Effect of pressure on the density of AlIn2As2P (Cm), with a target value in view

Using PET-OMat-S in UPET, I look for the pressure at which AlIn2As2P (Cm) reaches a density of 4.83 g/cm³, within 0.02 g/cm³. Available settings: 0, 1.5, 3 and 4.5 GPa. Calculations at other settings are not possible.

Starting at 0 GPa, I get 4.60 g/cm³.

The value so far is too low. Since pressure raises the density, I moved to 3 GPa, which gives 4.82 g/cm³. That is within the tolerance, so the search ends here.